The target is an electron affinity of 2.464 eV, within 0.100 eV. There are 11 films that contain oxygen to choose from. Each is calculated in turn with r2SCAN in the unnamed plane-wave code. Before these calculations, the structures had been relaxed with PBE. The table below shows the band gap for each candidate. The values come from earlier calculations.

```
candidate,crystal structure,film,band gap (eV)
Na5La3Lu2O10(110),–,"8 Å, Lu at the surface",2.52
RbLuSO(11-20),R3m,7.4 Å,2.91
HfWO4(100),Pmn2_1,6.1 Å,0.35
MgCd3O4(010),Cm,8.9 Å,1.30
Ta2O5(010),Pmmn,19.7 Å,1.55
Mg2ZnCdO4(010),Cm,5.1 Å,2.20
NaNbO3(10-11),R-3,8.9 Å,4.22
Al2O3(100),Pbcn,10.6 Å,4.65
MgZn2O3(010),–,"15 Å, Zn at the surface",2.02
Li2VO3(010),Cc,4.2 Å,0.80
HgSnCO(11-20),R3m,7.2 Å,0.85
```

We choose candidates using a trend in earlier results for films that contain oxygen. In these, the electron affinity is mostly smaller when the band gap is larger.

HfWO4(100) is the first candidate. It gives 3.308 eV.

This is too high, so the next candidate has a larger band gap: MgCd3O4(010), with 1.30 eV. It gives 4.666 eV.

The result for MgCd3O4(010) went the wrong way. The band gap is clearly not the only factor. The search goes on. Since the value is too high, we move to a larger band gap. The candidate is NaNbO3(10-11) (4.22 eV), which gives 2.519 eV.

This crystal meets the target. The search took three runs.